Crystals of three elements screened for a target minimum direct gap

We search 12 crystals of three elements for one whose minimum direct gap equals 2.8 eV within 0.2 eV. Each candidate requires a calculation with GLLB-SC, carried out in GPAW. Structural relaxation was carried out beforehand, with PBE.

The mean atomic mass is already known for each candidate and is listed below.

| candidate | mean atomic mass (u) |
|---|---|
| Ga2HgTe4 (I-4) | 121 |
| CaCdF4 (Pmmn) | 38 |
| LiNbO3 (R-3) | 30 |
| ZnIn2Se4 (I-42m) | 87 |
| CaZrO3 (Cm) | 36 |
| SiC2N4 (Cc) | 15 |
| MgCd2O3 (P-3m1) | 50 |
| Hf3Si3N8 (Pm) | 52 |
| AlInO3 (Cc) | 38 |
| AgBiS2 (R-3m) | 95 |
| Si2PbN4 (Cc) | 46 |
| Hf2GeN4 (Pm) | 69 |

Since earlier results for crystals of three elements show that a higher mean atomic mass mostly comes with a smaller minimum direct gap, the candidates are chosen with this in mind. For SiC2N4, taken first, the result is 3.3 eV. The result exceeds the target. The next candidate therefore has a higher mean atomic mass: LiNbO3 (30 u), which gives 6.5 eV. This departs from the rule of thumb: LiNbO3 lies further from the target. The mean atomic mass is thus not the only factor, and the search proceeds. Since the value lies above the target, ZnIn2Se4 follows, with its higher mean atomic mass of 87 u. It yields 1.8 eV. A straight line through the last two results puts the target at a mean atomic mass of about 75 u. Of the remaining candidates, Hf2GeN4 comes nearest (69 u), and it gives 2.9 eV. The result falls within the tolerance, and the search among the crystals stops here after four runs.